# Matching a wanted density among crystals of space group P-3m1

There are 15 crystals of space group P-3m1 to choose from. We want one with a density of 7.50 g/cm³, give or take 0.20 g/cm³. Each candidate is calculated in turn with rev-vdW-DF2 in Quantum ESPRESSO. For each candidate, the table shows its known mean atomic mass.

```
candidate    mean atomic mass (u)
ZrTiS4                      44.56
Mg2In2Te2S3                 69.96
Ga2Ge2O5                    40.52
GeH                         36.82
GeBi2Sb2Te7                135.61
Sb2Se3                      96.09
BS                          21.44
ZrTi3Se8                    72.22
Al2Ge2Se5                   66.01
ZrTeSe                      99.27
AlB2N3                      15.10
GeBi4Te7                   150.15
Ga2TeSe                     86.50
ZrHf2S6                     71.17
Ti2Ge2Te5                   97.67
```

Earlier results for crystals of space group P-3m1 show a pattern. Those with a higher mean atomic mass mostly have a higher density. This guides the choice of the next candidate. For Ga2TeSe, the first candidate, the density is 5.14 g/cm³. That is too low. So the next crystal should have a higher mean atomic mass. We pick GeBi2Sb2Te7, with 135.61 u. It gives 6.89 g/cm³. To bring the value up, we need a higher mean atomic mass. GeBi4Te7 has 150.15 u and gives 7.48 g/cm³. That is close enough to 7.50 g/cm³. The search among the crystals ends here.